### Choosing among crystals of space group R3 that contain oxygen to match a set band gap

The aim is to find a crystal among 9 crystals of space group R3 that contain oxygen whose band gap is 0.471 eV, accurate to 0.100 eV. Candidates are run one at a time with LDA in SIESTA 5.4.2.

From previous calculations, the volume per atom of each candidate is as follows.

| candidate | volume per atom (Å³) |
|---|---|
| MgCdSn2O6 | 11.88 |
| MgZnGe2O6 | 9.70 |
| Y3ScO6 | 13.16 |
| HfZnGeSnO6 | 11.85 |
| PtIClO8 | 13.60 |
| NaNb2AgO6 | 11.63 |
| Li2TaNbO6 | 10.20 |
| MgHf2ZnO6 | 11.07 |
| LiNb2AgO6 | 11.16 |

The choice is guided by earlier results for crystals of space group R3 that contain oxygen, in which candidates with a larger volume per atom mostly have a smaller band gap.

The first candidate is LiNb2AgO6, and its band gap comes out as 1.863 eV.

Too high, then, so we look for a larger volume per atom and pick MgCdSn2O6 (11.88 Å³). The result is 1.648 eV.

This is above the target, so we move to a crystal with a larger volume per atom, namely Y3ScO6 (13.16 Å³), which gives 4.500 eV.

The result for Y3ScO6 has moved away from the target, against the rule of thumb, so the volume per atom is clearly not all that counts. The search continues. Since the value is too high, a crystal with a larger volume per atom comes next. That is PtIClO8, at 13.60 Å³, and it yields 0.413 eV.

This crystal is the one sought, which ends the search after four runs.